At which strain along [0001] under uniaxial stress does the minimum direct gap of Si3N4 (P6_3/m) come to 5.884 eV, within 0.030 eV? I used HSE06 calculations in VASP 6.6.1 to find out. The structures used here were relaxed beforehand with r2SCAN. Calculations are possible at -2, -1, 0, +1 and +2 % only, and at no other setting.

At +2 %, the first run gives 5.699 eV. At the extreme setting used first, the result was too low. I therefore turned to the remaining side and ran 0 %, which gives 6.022 eV. The linear estimate from the last two runs is about +0.9 %. I used +1 %, the nearest setting available, and it gives 5.878 eV. That result lies close enough to the target of 5.884 eV, and the search stops after three runs.

All runs are collected in the following table in the order in which they were carried out.

| strain (%) | minimum direct gap (eV) |
|---|---|
| 2 | 5.699 |
| 0 | 6.022 |
| 1 | 5.878 |